Candidates for a target band gap among crystals with the half-Heusler structure

Question: which of 8 crystals with the half-Heusler structure has a band gap of 0.9 eV, within 0.1 eV? The band gap is calculated with HSE06 in the unnamed plane-wave code, one candidate at a time. The crystal structures were relaxed beforehand with PBEsol.

The mean atomic mass of each candidate is already known:

```
candidate  mean atomic mass (u)
CeSO                      62.73
CeSeO                     78.36
TiNiSn                    75.09
LuNiSb                   118.47
TiPtGe                   105.19
TiNiSi                    44.88
YPtBi                    164.32
GdNiSb                   112.57
```

In earlier results for crystals with the half-Heusler structure, mean atomic mass and band gap mostly move in opposite directions, with a higher mean atomic mass corresponding to a smaller band gap. Candidates are chosen accordingly.

Run 1: GdNiSb, band gap 0.3 eV.

This is too low, so a crystal with a lower mean atomic mass is next: TiNiSn, with a mean atomic mass of 75.09 u. It gives 0.6 eV.

Too low. Moving to a lower mean atomic mass, CeSO (62.73 u) is calculated next and gives 2.3 eV.

The closest result was that of TiNiSn, 0.6 eV. By the computed values and the search rule, the wanted mean atomic mass lies between 62.73 u and 75.09 u. The list of untried candidates contains none in this range, and the search ends here without a match.